Task: find the biaxial strain in the (001) plane at which the volume per atom of AlGaIn3As3P2 (Cm) reaches 26.56 Å³, within 0.04 Å³. Calculations use PET-OMat-S in UPET 0.3.1. The calculations cover 0, +1, +2 and +3 %. No other settings are available.

At 0 %, the first calculation gives 25.77 Å³.

It is known that stretching a crystal usually gives it more volume. The value is too low, so +1 % is the next setting. It gives 26.04 Å³.

By a straight line through the last two results, the target lies at about +2.9 %. Closest setting: +3 %. It gives 26.57 Å³.

The result is close enough to 26.56 Å³. The search ends here, after three runs.